Calculations with evGW0@r2SCAN in VASP are used to locate the biaxial strain in the (001) plane at which Ga2TeSe (Ima2) has a band gap of 0.626 eV, within 0.004 eV. The geometries had been optimized with HSE06 prior to the calculations reported here. Calculations are available only at -1.5, 0, +1.5 and +3 %.

A first calculation at 0 % yields 0.633 eV. The result lies above the target. To find out which way to move, a second run is made at +3 %, giving 0.833 eV. The last step went in the wrong direction, so the next run is made on the other side, at -1.5 %. It gives 0.615 eV. The neighbouring settings -1.5 % and 0 % give results on either side of 0.626 eV, both outside the tolerance. No setting in the search satisfies it. The best available is 0 %, with 0.633 eV, while a linear estimate puts the target at about -0.6 %.